## Reaching a target band gap in SnS2 (CdI2 type) by varying the share of S replaced by Se

The question: at which share of S replaced by Se does the band gap of SnS2 (CdI2 type) reach 1.223 eV, within 0.040 eV? Calculations with PBE+D3(BJ) in VASP answer it. Only the settings 0, 16.7, 66.7, 83.3 and 100 % are open to us.

The first run, at 100 %, gives 0.339 eV. The first run used an extreme setting. Its value is too low. Only settings on one side remain. The next run uses 66.7 %. It gives 0.565 eV. Right direction, not yet far enough. The run at 16.7 % yields 1.042 eV. The last step went the right way but not far enough. So the next run is at 0 %, further on. It gives 1.234 eV. That result is close enough to the target of 1.223 eV. The search stops here.